### Identification of a crystal with a given Young's modulus among crystals of space group Cm

The aim was to identify, among 11 crystals of space group Cm, a crystal whose Young's modulus equals 87.2 GPa to within 2.0 GPa. Calculations at the Stillinger-Weber level were run with LAMMPS for one candidate at a time. The volume per atom of each candidate is known from earlier calculations and is listed below.

| candidate | volume per atom (Å³) |
|---|---|
| Zn2Cd2HgSe4S | 25.07 |
| Cd7HgS8 | 24.87 |
| Cd7HgSe8 | 27.74 |
| Zn2HgSeS2 | 22.61 |
| ZnCd5SeS5 | 24.43 |
| Zn2SeS | 21.45 |
| Cd3TeSeS | 28.61 |
| Zn3CdSeS3 | 21.83 |
| Cd7HgTe8 | 33.94 |
| Zn4Te3S | 26.09 |
| Zn3HgTe4 | 29.62 |

Among crystals of space group Cm, a larger volume per atom has mostly been found together with a lower Young's modulus in earlier results. The choice of the next candidate is guided by this.

The search was started with Zn2HgSeS2. Its Young's modulus was found to be 76.7 GPa.

Since the last result was too low, a candidate with a smaller volume per atom was taken. For Zn2SeS (21.45 Å³), 87.6 GPa was obtained.

The target of 87.2 GPa is thus met within the tolerance, and the search is concluded after two runs.